The task is to pick out, from 8 single layers that contain sulfur, a crystal whose in-plane Young's modulus is 67 N/m within 2 N/m. Candidates are run one after another with PBEsol in CP2K 2026.2. Earlier calculations already give the mean nearest-neighbour distance of every candidate. Listed below.

| candidate | mean nearest-neighbour distance (Å) |
|---|---|
| Al2TeS | 2.5054 |
| TaS2 | 2.4621 |
| ZrSn2S6 | 2.5920 |
| Sb2S3 | 2.7269 |
| Pb2SeS | 2.7577 |
| NbS2 | 2.4746 |
| VS2 | 2.3306 |
| Sn2SeS | 2.6673 |

In earlier results for single layers that contain sulfur, a lower in-plane Young's modulus was mostly found together with a larger mean nearest-neighbour distance. This steers the choice. Started with NbS2. Its in-plane Young's modulus comes out at 94 N/m. Result above target. Next candidate Sn2SeS, whose mean nearest-neighbour distance of 2.6673 Å is larger. It gives 39 N/m. A straight line through the last two results puts the target at a mean nearest-neighbour distance of about 2.5692 Å. Nearest of those left is ZrSn2S6, at 2.5920 Å, and it gives 56 N/m. From a linear estimate the target should lie at a mean nearest-neighbour distance of about 2.5433 Å. The nearest candidate still untried is Al2TeS, at 2.5054 Å, which gives 67 N/m. This is the crystal sought (target 67 N/m). Search stopped after four runs.